Dependence of the band gap of Cs2AgSbCl6 (Fm-3m) on the strain along [001] under uniaxial stress

Calculations with PBE, performed in VASP 6.6.1, are used to find the strain along [001] under uniaxial stress at which Cs2AgSbCl6 (Fm-3m) has a band gap of 1.192 eV, allowing a deviation of 0.009 eV. Calculations are available only at the settings -3, -2, -1 and 0 %.

The search begins at -1 %, where the result is 1.308 eV. This is too high. A single run does not show which way the setting should move, so a second run is made at -2 %. It gives 1.245 eV. The last two results, joined by a straight line, point to about -2.8 %. Since the nearest available setting is -3 %, the next run is made there. It gives 1.191 eV. That result is within the tolerance, and the search is complete after three runs.